# Tuning the maximum gap near the Fermi level of SiS2 (CdI2 type) by adjusting the share of S replaced by Se

The question here is at which share of S replaced by Se the maximum gap near the Fermi level of SiS2 (CdI2 type) reaches 1.73 eV, within 0.01 eV. We answer it with r2SCAN+D3(BJ) calculations in the unnamed plane-wave code. The available settings for this search are 0, 2.08, 3.12 and 5.56 %, so the answer has to be taken from these alone.

We begin at 3.12 %, which yields 1.63 eV. The value is below the target. Since one run alone does not indicate the direction, we try 0 %, which gives 1.73 eV. The result is close enough to the target of 1.73 eV, and the search stops after two runs.